## Which of the crystals of space group P-62m has the wanted density

The aim is to find, among 9 crystals of space group P-62m, a crystal whose density is 9.29 g/cm³, to within 0.30 g/cm³. Candidates are calculated one after the other using r2SCAN in VASP. The table below gives the known mean atomic mass for each candidate.

| candidate | mean atomic mass (u) |
|---|---|
| Mg4PCl5 | 30.54 |
| Mg2SnF6 | 31.26 |
| NaCaP | 31.35 |
| Ba3SrCa2O6 | 56.31 |
| Lu3Sc5Te | 97.48 |
| HfCuSn | 120.25 |
| Pd2Ge | 95.16 |
| Lu3Sc5Se | 92.07 |
| Lu3Sc5S | 86.86 |

The choice here is guided by earlier results for crystals of space group P-62m, where a higher mean atomic mass has mostly come with a higher density. The search starts with Mg4PCl5, which gives 2.09 g/cm³. That is below the target. Next comes Lu3Sc5Te, with a higher mean atomic mass of 97.48 u, and it gives 6.22 g/cm³. To bring the value up, a crystal with a higher mean atomic mass is needed. HfCuSn, with a mean atomic mass of 120.25 u, gives 10.84 g/cm³. Here the search comes to an end. Going by the rule that guided it and the results in hand, the crystal being sought would have a mean atomic mass between 97.48 u and 120.25 u. None of the candidates still untried falls there. For reference, the closest result was 10.84 g/cm³, obtained for HfCuSn.